# MgCd4Te5 (Imm2): adjusting biaxial strain in the (010) plane to reach a target minimum direct gap

We look for the biaxial strain in the (010) plane that brings the minimum direct gap of MgCd4Te5 (Imm2) to 0.67 eV, within 0.02 eV, calculating each setting with PBE in GPAW. We can only run the calculations at 0, +1.2, +2.4 and +3.6 %.

The first run, at 0 %, gives 0.88 eV. The value from the first run, made at the extreme setting, is too high. With only one direction left, we take +2.4 % next. The result is 0.68 eV. This is within the tolerance, so the search ends here.